# Selection by volume per atom among crystals that contain aluminium

The 12 crystals that contain aluminium are searched for a volume per atom of 13.0 Å³, within 0.4 Å³, by calculating one candidate at a time with r2SCAN in VASP. Known mean atomic mass of the candidates:

| candidate | structure | mean atomic mass (u) |
|---|---|---|
| GaAl3As4 | Amm2 | 56 |
| AlRu | rock salt | 64 |
| AlN | P6_3mc | 20 |
| Al5Ru3 | Pmmm | 55 |
| Al4SbN3 | Pm | 34 |
| CaAl2Cu2 | I4/mmm | 44 |
| AlInAs2 | P-4m2 | 73 |
| Al4SbP3 | P-4m2 | 40 |
| Ga3AlAs4 | Amm2 | 67 |
| Y2AlN3 | I4/mmm | 41 |
| Al4AsN3 | P-43m | 28 |
| Al2Pt | antifluorite | 83 |

Among crystals that contain aluminium, those with a higher mean atomic mass have mostly had a larger volume per atom in earlier results, and the choice of candidates follows this. The first candidate is Ga3AlAs4, with a volume per atom of 22.8 Å³. Since the value is too high, the search moves to a lower mean atomic mass: Al4AsN3 (28 u), giving 13.0 Å³. This crystal meets the target 13.0 Å³ within the tolerance and ends the search after two runs.